### Locating the biaxial strain in the (001) plane that yields the required density in Fe2NiPt5 (I4/mmm)

The density of Fe2NiPt5 (I4/mmm) is calculated at several values of biaxial strain in the (001) plane with MACE-MPA-0 in MACE 0.3.16, until it reaches 16.465 g/cm³ to within 0.030 g/cm³. Results can only be obtained for -3.6, -2.4, -1.2 and 0 %.

A first run at -2.4 % yields 16.841 g/cm³. At this stage the result is too high. It is known that stretching a crystal usually lowers its density, so the search moved to 0 %, which gave 16.466 g/cm³. That is close enough to the target of 16.465 g/cm³, and the search stops after two runs.